# The bulk modulus of crystals of four elements and the search for a target value

Among 16 crystals of four elements, we look for one whose bulk modulus comes to 47.8 GPa, with a tolerance of 7.0 GPa. We compute the bulk modulus candidate by candidate, using PBE in VASP. Earlier calculations give the volume per atom of each candidate, as listed below.

```
candidate,structure,volume per atom (Å³)
MgZnW2O8,P2,11.37
Cs2AgAsCl6,Fm-3m,29.46
KLi2AgF4,I-4,14.18
SrZrAl2O6,P4/mmm,10.29
ZnHgTeS,R3m,28.05
AlNiWMo,F-43m,14.44
CaZn6CdS8,P-42m,22.11
Al2In3BN6,P31m,12.30
HfSi2SnO8,Pmmm,10.55
Ga4TeSeS2,Pm,27.12
Ba4TiSn3O12,Im-3m,14.29
Li4H3IO3,P2_1/m,13.77
YPbPTe,P4/mmm,28.93
AlGa3Sb2As2,Cm,26.99
CaMgHN,I4_1md,13.60
Zn2BeSeS2,P3m1,19.35
```

Earlier results for crystals of four elements show that those with a larger volume per atom mostly have a lower bulk modulus. I use this to guide the choice. The first candidate is AlNiWMo, and its bulk modulus is 205.8 GPa. Since the last value is too high, the next candidate is Cs2AgAsCl6, with a larger volume per atom of 29.46 Å³. We obtain 25.4 GPa. We fit a straight line to the last two results and obtain a volume per atom of about 27.59 Å³ for the target. The closest remaining candidate, ZnHgTeS with 28.05 Å³, gives 46.1 GPa. This matches 47.8 GPa within the tolerance, so the search ends here after three runs.